I used GFN1-xTB in tblite 0.8.0 to find which of 12 crystals that contain arsenic reaches a transverse speed of sound of 1.946 km/s. The tolerance was 0.050 km/s, and each run covered one candidate.

This table lists the known mean atomic mass of every candidate.

```
candidate,structure,mean atomic mass (u)
Ga3InAs4,P3m1,77.96
Ga2InBAs4,P3m1,70.60
GaAl3As4,P3m1,56.29
In2AsP,Pm,83.88
Ga4SbAs2P,Cm,72.68
Al4AsP3,P-4m2,34.47
AlIn2As2P5,R3m,56.13
In4BiAsP2,R3m,100.64
AlGa3InAsP4,Cm,54.98
AlGa4As4P,Cm,63.65
AlGa2As3,I-4m2,65.20
Al3As2P,I-4m2,43.63
```

I went by a trend seen in earlier results for crystals that contain arsenic. Those with a higher mean atomic mass mostly have a lower transverse speed of sound.

The first candidate is AlGa2As3. Its transverse speed of sound comes out as 2.481 km/s. Too high, so I picked In2AsP, whose mean atomic mass is higher at 83.88 u. Its result is 1.916 km/s. That matches the target of 1.946 km/s. The search ends with this crystal, after two runs.